Which of 9 crystals that contain tungsten has a density of states near the Fermi level of 0.46 states/eV per atom, within 0.01 states/eV per atom? We calculate the density of states near the Fermi level with PBE in Quantum ESPRESSO, one candidate at a time. Geometry: relaxed with r2SCAN before the calculations shown here. For every candidate, we already know the mean atomic mass:

| candidate | mean atomic mass (u) |
|---|---|
| Ta2WC3 (P-3m1) | 96.96 |
| NbWCN (Pmma) | 75.69 |
| CuW (P4/nmm) | 123.69 |
| TiW (R3) | 115.85 |
| Al5RuW2 (P4/mmm) | 75.46 |
| ZrHf2WC4 (C2/m) | 85.01 |
| NbWC (P4/nmm) | 96.25 |
| TaW2N3 (R32) | 98.44 |
| ZrWC2 (P-6m2) | 74.77 |

Among crystals that contain tungsten, earlier results link mean atomic mass and density of states near the Fermi level: those with a higher mean atomic mass mostly have a higher density of states near the Fermi level. This helps us pick.

First candidate: Ta2WC3. Result: 0.38 states/eV per atom. Since the result is too low, we choose a crystal with a higher mean atomic mass. This is TaW2N3, at 98.44 u. Its result is 0.46 states/eV per atom. This is the crystal we wanted. It took two runs.